## Selecting one of the crystals of three elements by its Debye temperature

The search looks among 12 crystals of three elements for one with a Debye temperature of 303 K, within 10 K. Each candidate is calculated in turn with SevenNet-0 in SevenNet. For all candidates, the mean atomic mass is known in advance. The values are as follows.

```
candidate              mean atomic mass (u)
LuPtBi (P4_2/mmc)                     193.0
Mg3Zn2O5 (C2/m)                        28.4
Zr3Nb3Hg2 (P321)                      119.2
HfWN (P31m)                           125.4
Na6BiAs (P-6m2)                        52.7
Zr2TeN (P4/mmm)                        81.0
YGa4N5 (R-3m)                          43.8
PdPtSi (half-Heusler)                 109.9
CaZn2O3 (I4/mmm)                       36.5
BeMoO4 (I-4)                           28.2
In4BiAs3 (P-43m)                      111.6
Hf2GeN4 (R3m)                          69.4
```

Earlier results for crystals of three elements show that those with a higher mean atomic mass mostly have a lower Debye temperature. This trend guided the choice of candidates. The search starts with Mg3Zn2O5. The result is 620 K. This exceeds the target. HfWN is chosen next, since its mean atomic mass of 125.4 u is higher. The result is 303 K. This crystal is the one sought. The search needed two runs in total.